### Which thickness of a film with (110) faces gives FePd (P4/mmm) the wanted surface energy

This search looks for the thickness of a film with (110) faces at which the surface energy of FePd (P4/mmm) comes to 1.729 J/m², within 0.005 J/m², using MACE-MPA-0 in MACE. Only the settings 3.8, 5.7, 7.7 and 9.6 Å are available for runs.

The first run, at 5.7 Å, gives 1.690 J/m².

To find the direction after a result below the target, we run at 9.6 Å and obtain 1.730 J/m². The result matches the target of 1.729 J/m² within the tolerance, and the search stops after two runs.